## Finding the share of O replaced by N that gives TaNbO5 (Pmm2) a set lattice parameter c

We want the share of O replaced by N at which the lattice parameter c of TaNbO5 (Pmm2) reaches 3.9972 Å, within 0.0030 Å. SevenNet-0 calculations in SevenNet 0.13.0 answer this. We can run the calculation only at 0, 2.5, 5 and 10 %.

At 10 % the calculation gives 4.0359 Å.

The first run used a setting at one end of the range and gave a value that is too high. Only settings on one side remain. The next run therefore uses 5 %, which gives 3.9961 Å. This is close enough. We end the search here.